# Finding the share of Mg replaced by Zn that gives Mg4SiSnO8 (F-43m) a target band gap

Using PBEsol in the unnamed code, we looked for the share of Mg replaced by Zn at which the band gap of Mg4SiSnO8 (F-43m) equals 3.13 eV to within 0.09 eV. Because runs can only be done at 0, 25, 50, 75 and 100 %, the question has to be settled at one of these settings.

At 75 %, the first calculation yields 1.57 eV. Since the value is too low and one point alone gives no direction, we try 100 % next, which yields 1.34 eV.

The value changed in the wrong direction, so we go to the other side, to 25 %, and get 2.25 eV. That moved in the right direction without reaching the target, so we continue to 0 % and get 3.12 eV. This meets the tolerance, and the search is finished.